Finding the shear strain between [110] and [001] that gives BaSnO3 (cubic perovskite) a target maximum zone-centre phonon frequency without LO shift

To find the shear strain between [110] and [001] at which BaSnO3 (cubic perovskite) has a maximum zone-centre phonon frequency without LO shift of 625.3 cm⁻¹ (within 0.5 cm⁻¹), I ran a series of r2SCAN calculations in the unnamed plane-wave code. Calculations can only be run at the following settings: 0, +1.5, +3 and +4.5 %.

At 0 %, the calculation gives 615.5 cm⁻¹. An extreme setting was used first, and the value it produced is too low. The remaining options are all on one side, so the next run is at +1.5 %, with the result 619.0 cm⁻¹.

Linearly, the target would be reached at about +4.2 %. The nearest setting available is +4.5 %, and it yields 625.5 cm⁻¹. The result is within the tolerance, which ends the search after three runs.